Tuning the ionisation energy of SnSe (single layer) by biaxial strain in its plane

The search concerns SnSe (single layer) and asks which biaxial strain in its plane brings its ionisation energy to 4.25 eV, within 0.03 eV. The answer is obtained from PBEsol calculations in GPAW. Calculations are available only at -2, -1, 0, +1 and +2 %.

The first run, at 0 %, gives 4.19 eV. The value lies below the target, but with only one point the direction in which to proceed is undetermined. A run at −1 % gives 4.08 eV.

A straight line through the last two runs reaches the target at about +0.5 %. The nearest available setting lies at +1 %, where the result is 4.34 eV. The target of 4.25 eV lies between the results for 0 % and +1 %, which are neighbouring settings, but neither result is within the tolerance. The closer of the two is 0 %, with 4.19 eV. Linear interpolation between the two results reaches the target at about +0.4 %.